Calculations with PBEsol, run in Quantum ESPRESSO 7.5, are used to find the pressure that gives MgO (rock salt) an elastic constant C12 of 100.1 GPa within 0.7 GPa. Only the settings 0, 3, 6 and 9 GPa are available for runs.

The first run, at 3 GPa, gives 95.2 GPa. As the value is below the target and one run cannot show the direction, the next run is at 0 GPa. The result is 90.4 GPa. By a linear estimate from the last two runs, the target lies near 6.1 GPa. The closest available setting, 6 GPa, gives 99.9 GPa. This value meets the tolerance, and no further runs are needed.